Locating the biaxial strain in the (001) plane at which MnSiCO (Cm) attains a given band gap

To establish the biaxial strain in the (001) plane that gives MnSiCO (Cm) a band gap of 1.254 eV (tolerance 0.008 eV), a series of revTPSS calculations was performed with VASP. The geometries were taken from earlier relaxations performed with PBE. Runs are available at -1.5, -0.75, 0, +0.75 and +1.5 % and at no other settings.

An initial calculation at 0 % returned 1.341 eV. As this exceeds the target and the direction of change was not yet known, we performed a further calculation at +1.5 %, which yielded 1.416 eV. The last two results, joined by a straight line, point to about -1.74 %. A calculation at the nearest available setting, -1.5 %, gave 1.256 eV. The result is within the tolerance, and no further runs were needed. In total the search took three runs.